We want the biaxial strain in the (001) plane at which ZrHfO4 (P-4m2) has a maximum zone-centre phonon frequency without LO shift of 672 cm⁻¹, within 2 cm⁻¹. To find it, runs are made with PBEsol in VASP 6.6.1. The choice of settings is limited to -1.6, -0.8, 0, +0.8 and +1.6 %, and no further values can be calculated.

A first calculation at 0 % yields 656 cm⁻¹. That is too low, and one run does not show which way to go, so a second run is made at +1.6 %. It gives 642 cm⁻¹. The last two points, joined by a straight line, reach the target at about −1.83 %. The closest available setting, −1.6 %, gives 690 cm⁻¹. Since the target falls between the values at −1.6 % and 0 %, we try −0.8 %, which lies in between, and obtain 673 cm⁻¹. The result falls within the tolerance, so no further runs are needed. In all, four runs were made.

Below, the runs just described are listed in the order in which they took place.

| strain (%) | max. phonon at Γ, no LO shift (cm⁻¹) |
|---|---|
| 0 | 656 |
| 1.6 | 642 |
| −1.6 | 690 |
| −0.8 | 673 |